Notes on biaxial strain in the (001) plane and the target density of NbWMo2 (P2/m)

Target: a density of 12.066 g/cm³ for NbWMo2 (P2/m), within 0.020 g/cm³. To get there, the biaxial strain in the (001) plane is changed and each run is calculated in CP2K with PBE. We can set up runs at -2, -1, 0, +1 and +2 % and at no other setting.

The first setting tried is 0 %, which gives 11.838 g/cm³.

So far the value is too low. Known from physics: stretching a crystal usually lowers its density. Next run uses -2 % and gives 12.072 g/cm³. Close enough to 12.066 g/cm³. Stopped after two runs.